Which of 8 crystals of space group P2_1/m has a band gap of 0.90 eV, within 0.03 eV? The band gap is calculated with LDA in SIESTA, one candidate at a time. The structures were not relaxed with the method used here but were obtained earlier with rev-vdW-DF2.

For all candidates the mean atomic mass is known in advance:

```
candidate,mean atomic mass (u)
Ge2SeS,64.1
CdSnO2,65.8
MgSnO2,43.8
CrWO6,41.5
GeBiSbTe4,130.5
ZnSnO2,54.0
Fe2NiSe3,67.9
GeSnO2,55.8
```

For crystals of space group P2_1/m, earlier results suggest that a higher mean atomic mass usually comes with a smaller band gap, so the choice follows that trend.

We start with MgSnO2, which gives 1.80 eV. This is too high, so a crystal with a higher mean atomic mass is taken next: Fe2NiSe3, with 67.9 u. It gives 0.00 eV. A linear estimate places the target near a mean atomic mass of 55.9 u. The next candidate is GeSnO2 (55.8 u), the closest of those remaining, with a result of 0.46 eV. Since the value falls short of the target, we turn to a crystal with a lower mean atomic mass, ZnSnO2 (54.0 u). Its result is 1.11 eV. Taken together, the results so far and the rule that guided the search place the wanted crystal at a mean atomic mass between 54.0 u and 55.8 u. None of the untried candidates falls in that range, so the search ends without a match. The closest result was that of ZnSnO2, at 1.11 eV.